Take BaBr2 (Pnma). Which thickness of a film with (001) faces gives it an ionisation energy of 7.71 eV, to within 0.06 eV? We'll find out by running r2SCAN in VASP 6.6.1. We can't pick any setting we like. We can run at 4.9, 9.9, 14.8 and 19.7 Å, and only there.

At 14.8 Å, the result is 6.60 eV. That's our starting point. That's too low. One run doesn't tell us which way to go. So we try 19.7 Å next. It gives 6.52 eV. Wrong direction. We turn around and try 9.9 Å. Result: 6.87 eV. Right direction, too small a step. Next is 4.9 Å. Result: 7.72 eV. That is close enough to 7.71 eV. The search is done after four runs.

Let's put all the runs in one table, first to last.

| thickness (Å) | ionisation energy (eV) |
|---|---|
| 14.8 | 6.60 |
| 19.7 | 6.52 |
| 9.9 | 6.87 |
| 4.9 | 7.72 |